Sought: the pressure at which YAlIn2N4 (I4/mmm) has a density of 7.01 g/cm³, within 0.03 g/cm³. Calculated with r2SCAN in the unnamed code. The settings open to calculation are 0, 2, 4 and 8 GPa, and no others.

First run at 0 GPa: 6.82 g/cm³. So far the result is too low, and because pressure raises the density, the search moves to 2 GPa: 6.89 g/cm³. A straight line through the last two runs reaches the target at about 5.4 GPa. The nearest available setting, 4 GPa, gives 6.96 g/cm³. The step moved toward the target but fell short. At 8 GPa the result is 7.09 g/cm³. Between the neighbouring settings 4 GPa and 8 GPa the result passes 7.01 g/cm³ without either coming within the tolerance. The nearest result is 6.96 g/cm³, for 4 GPa. A straight line between the two gives the target at about 5.5 GPa.